At what strain along [11-20] under uniaxial stress does the volume per atom of MgSnO3 (R32) reach 11.206 Å³, within 0.010 Å³? We answer this with PBEsol calculations in VASP 6.6.1. Runs are limited to -2.4, -1.2, 0, +1.2 and +2.4 %, and no intermediate settings are available.

A first calculation is made at 0 % and gives 11.314 Å³. So far the value is too high. It is known that stretching a crystal usually gives it more volume. The search therefore moves to −2.4 %, which gives 11.212 Å³. The target value is thus reached within the tolerance, and the search ends at this point.